# The volume per atom of AlN (wurtzite) as a function of biaxial strain in the (0001) plane

Target: a volume per atom of 10.37 Å³ for AlN (wurtzite), within 0.02 Å³. Setting: biaxial strain in the (0001) plane. Method: LDA in CP2K. Calculations are available only at -0.75, 0, +0.75 and +1.5 %.

A first run at -0.75 % yields 10.04 Å³. Because stretching a crystal usually gives it more volume, a result that is too low points to 0 %. That setting gives 10.15 Å³.

A straight line through the last two points meets the target near +1.50 %. We take +1.5 %, the nearest setting, which gives 10.36 Å³. It matches the target of 10.37 Å³ within the tolerance. No further runs are needed.